The share of Pt replaced by Ir required for Pt (fcc) to have a lattice parameter a of 3.832 Å, within a tolerance of 0.004 Å, is found through a series of PBEsol calculations in Quantum ESPRESSO. Calculations are available only at the settings 0, 25, 50, 75 and 100 %.

The first run, at 75 %, gives 3.850 Å. The result lies above the target. Since one run alone does not indicate the direction, a second run follows at 25 %, giving 3.892 Å. The last two runs, joined by a straight line, point to roughly 96 %. At 100 %, the closest setting that can be used, the result is 3.830 Å. This value lies within the tolerance of the target, so the search stops here.